Using PBE in SIESTA, I searched for the strain along [0001] under uniaxial stress that gives In5Sb4P (R3m) a mean nearest-neighbour distance of 2.788 Å, within 0.001 Å. I can give results for -2.25, -1.5, -0.75 and 0 % only, since these are the settings at which runs are possible.

Starting at 0 %, I get 2.794 Å.

So far the result is too high, and stretching a crystal usually moves its atoms apart. I therefore tried -0.75 % next and got 2.791 Å.

The last two runs, joined by a straight line, point to about -1.50 %. I take -1.5 % as the nearest setting and obtain 2.788 Å.

This meets the target: at -1.5 % the value is 2.788 Å, after three runs.